The search covers 10 crystals of space group P6_3mc and looks for a minimum optical phonon frequency of 44.57 cm⁻¹, allowing 1.00 cm⁻¹. Candidates are calculated singly with PBE, using VASP.

Earlier calculations already provide the volume per atom for every candidate, and these values are collected in the following table.

| candidate | volume per atom (Å³) |
|---|---|
| H4NF | 10.294 |
| Zn2SeS | 21.865 |
| Ga2InSb3 | 32.201 |
| Cd2SeS | 27.929 |
| SiPbC2 | 14.362 |
| SrIn2SbP | 31.018 |
| NbTlC2 | 16.651 |
| CaHClO | 16.444 |
| ZnHgS2 | 23.409 |
| SiGe3 | 22.808 |

For crystals of space group P6_3mc, a larger volume per atom has mostly been found together with a lower minimum optical phonon frequency in earlier results. The search uses this to decide which candidate to calculate next.

Starting the search, ZnHgS2 is calculated first and gives 23.22 cm⁻¹. The result falls short of the target, so the search moves to H4NF, whose volume per atom of 10.294 Å³ is smaller. It gives 61.76 cm⁻¹. The linear estimate from the last two results is a volume per atom of about 16.144 Å³. Among those left, CaHClO lies closest (16.444 Å³) and gives 55.64 cm⁻¹. With the last result too high, SiGe3 is chosen next for its larger volume per atom of 22.808 Å³. Its calculation gives 45.04 cm⁻¹. This crystal satisfies the target within the tolerance, which ends the search after four runs.